Screening of crystals of space group Imm2 that contain silicon for a given density of states near the Fermi level

Among 11 crystals of space group Imm2 that contain silicon, a crystal with a density of states near the Fermi level of 0.36 states/eV per atom, within 0.01 states/eV per atom, is sought. Candidates are calculated one after another with PBEsol, using CP2K 2026.2.

For each candidate, the volume per atom has already been calculated. The values are as follows.

| candidate | volume per atom (Å³) |
|---|---|
| CoNiRuSi6 | 13.5 |
| TiCoRuSi6 | 14.3 |
| ZrSi2SnC2 | 15.7 |
| Si2SnPbC2 | 18.3 |
| CoPdRuSi6 | 14.2 |
| Si3GeSn2 | 25.5 |
| Si3Ge4Sn2C | 22.0 |
| CoIrRuSi6 | 14.1 |
| Si2GeSnC2 | 15.4 |
| SiPb2 | 33.9 |
| CoPtRuSi6 | 14.5 |

Earlier results for crystals of space group Imm2 that contain silicon show that those with a larger volume per atom mostly have a lower density of states near the Fermi level. This guides the choice of candidates. The first candidate is Si2SnPbC2, with a calculated density of states near the Fermi level of 0.20 states/eV per atom. Since the value falls short of the target, the next candidate should have a smaller volume per atom. The calculation for CoIrRuSi6, whose volume per atom is 14.1 Å³, gives 0.34 states/eV per atom. Joining the last two results by a straight line places the target near a volume per atom of 13.5 Å³. Among the candidates left, CoNiRuSi6 (13.5 Å³) is the closest, and its calculation yields 0.36 states/eV per atom. With this result inside the tolerance, the search identifies this crystal as the one sought.